A band gap of 3.010 eV, within 0.100 eV, is the target for a search among 11 crystals of two elements. The calculations use SOGGA in VASP, one candidate after another. All structures come from an earlier relaxation with r2SCAN+D3(BJ).

Known values of the mean atomic mass for all candidates:

| candidate | structure | mean atomic mass (u) |
|---|---|---|
| C5Br4 | P2_1/c | 42.2 |
| GaSe | P-6m2 | 74.3 |
| C5F4 | P2_1/c | 15.1 |
| InSe | P-6m2 | 96.9 |
| GaTe | R3m | 98.7 |
| H4C5 | P2_1/c | 7.1 |
| GaSe | R3m | 74.3 |
| NbTe2 | CdI2 type | 116.0 |
| GaS | R3m | 50.9 |
| C5Cl4 | P2_1/c | 22.4 |
| HfTe2 | CdI2 type | 144.6 |

The search is guided by a trend seen in earlier results for crystals of two elements: where the mean atomic mass is higher, the band gap is mostly smaller.

Starting with C5Br4, the result is 1.851 eV. Since the value lies below the target, C5F4 is chosen next for its lower mean atomic mass of 15.1 u. It yields 2.977 eV. The result lies within the tolerance, so this crystal is the one sought. The search took two runs.